Matching a required minimum direct gap within a set of films with (110) faces that contain oxygen

We now seek, among 15 films with (110) faces that contain oxygen, a crystal with a minimum direct gap of 1.69 eV, allowing 0.10 eV. The minimum direct gap is obtained with PBEsol in VASP for one candidate after another.

Previous calculations provide the mean nearest-neighbour distance for all candidates. They are shown in the table that follows.

```
candidate      crystal structure                   film  mean nearest-neighbour distance (Å)
BaSrO2(110)               P4/mmm                  5.4 Å                               2.4513
Sr2InPO6(110)              Fm-3m                  8.2 Å                               1.9284
MgO(110)               rock salt                  7.4 Å                               2.0383
ZrSiSO3(110)                   –  9 Å, S at the surface                               1.8007
Ti2N2O(110)               Cmc2_1                 10.3 Å                               1.8219
LuNbO4(110)             I4_1/amd                  5.0 Å                               1.9026
HfTiO4(110)               I4_1md                  9.4 Å                               1.8866
TiO2(110)                 rutile                 16.2 Å                               1.8909
BaO(110)               rock salt                  9.8 Å                               2.6145
Ba2MgSO6(110)              Fm-3m                  8.2 Å                               1.9358
HfO2(110)               I4_1/amd                  4.2 Å                               1.9497
BiVO4(110)              I4_1/amd                 10.3 Å                               1.8073
ZrSiO4(110)             I4_1/amd                  9.4 Å                               1.7212
YVO4(110)               I4_1/amd                 10.0 Å                               1.8012
Ta2O5(110)                  Cmmm                  3.7 Å                               1.8884
```

The choice is guided by what earlier results show for films with (110) faces that contain oxygen: a larger mean nearest-neighbour distance usually comes with a smaller minimum direct gap. The search starts with ZrSiO4(110). Its minimum direct gap is 4.41 eV. The result lies above the target. We therefore turn to a crystal with a larger mean nearest-neighbour distance, namely BaSrO2(110) (2.4513 Å), and obtain 1.72 eV. The result meets the target of 1.69 eV within the tolerance, and this crystal is the one sought.